The search covers 13 crystals of space group P-3m1, with a target longitudinal speed of sound of 3.35 km/s and a tolerance of 0.20 km/s. Calculations are made with PBEsol in VASP 6.6.1, one candidate at a time. Earlier calculations give the following values of volume per atom for the candidates.

| candidate | volume per atom (Å³) |
|---|---|
| Nb2Mo | 16.6 |
| CaCd2Sb2 | 27.9 |
| GeSn2S3 | 22.1 |
| Zr3C2N | 12.5 |
| MgZn2Se3 | 19.0 |
| GaCu2BiO4 | 13.6 |
| SrCa2S3 | 23.8 |
| Al3NiCu | 14.0 |
| Al2GaN3 | 8.7 |
| Si3C | 14.5 |
| CsAu3Se2 | 29.6 |
| Pb3Te2S | 30.6 |
| AlGa2N3 | 9.0 |

Earlier results for crystals of space group P-3m1 show that those with a larger volume per atom mostly have a lower longitudinal speed of sound. This is used to guide the choice of candidates.

For GeSn2S3, the first candidate, the longitudinal speed of sound comes out as 4.76 km/s. Since the value is too high, CaCd2Sb2 is calculated next for its larger volume per atom of 27.9 Å³. The result is 3.42 km/s. This matches 3.35 km/s within the tolerance, so the search is concluded with this crystal.